Lattice parameter c of CuGe4Te2Se3 (I4mm) as a function of pressure

We want to know the pressure at which CuGe4Te2Se3 (I4mm) has a lattice parameter c of 28.784 Å, to within 0.060 Å. The runs below were done with r2SCAN in VASP. Keep in mind that runs exist for 0, 1, 2, 3 and 4 GPa only.

At 0 GPa, the first run gives 29.120 Å. Given that the value is too high and that pressure usually shortens the lattice parameters, the appropriate next setting is 2 GPa. It yields 28.481 Å.

A straight line through the last two runs reaches the target at about 1.1 GPa. The nearest setting available is 1 GPa, which gives 28.802 Å. This is within the tolerance, so the search stops here.